This search asks which of 9 crystals that contain zinc reaches a minimum direct gap of 1.41 eV, with a tolerance of 0.09 eV. The calculations use PBEsol in VASP and treat the candidates one by one. For these calculations we started from crystal structures that had been relaxed with PBE.

We already know the mean atomic mass for all candidates, and it is listed below.

\begin{tabular}{lrr}
\hline
candidate & structure & mean atomic mass (u) \\
\hline
MgZnSn4O10 & Amm2 & 45.3 \\
Zn3Te2S & I-4m2 & 80.6 \\
Ca2MgZn3O6 & R3 & 33.0 \\
Zn3SO2 & Imm2 & 43.4 \\
Mg3Zn5O8 & Pm & 33.0 \\
Zn3As2O8 & C2/c & 36.5 \\
TiZnO3 & Pna2\_1 & 32.2 \\
Ba2ZnTeO6 & Fm-3m & 56.4 \\
Mg3ZnO4 & R-3m & 25.3 \\
\hline
\end{tabular}

To choose among the candidates, we rely on earlier results for crystals that contain zinc. In those, a higher mean atomic mass has mostly been accompanied by a smaller minimum direct gap.

For TiZnO3, the first candidate, the result is 2.79 eV.

Since the result is too high, the next candidate should have a higher mean atomic mass. Ba2ZnTeO6, at 56.4 u, gives 0.51 eV.

From a linear estimate based on the last two results, the target lies at a mean atomic mass of about 46.8 u. Among those left, MgZnSn4O10 is nearest (45.3 u) and gives 1.32 eV.

That is close enough to 1.41 eV, which makes this crystal the one we wanted. We needed three runs to find it.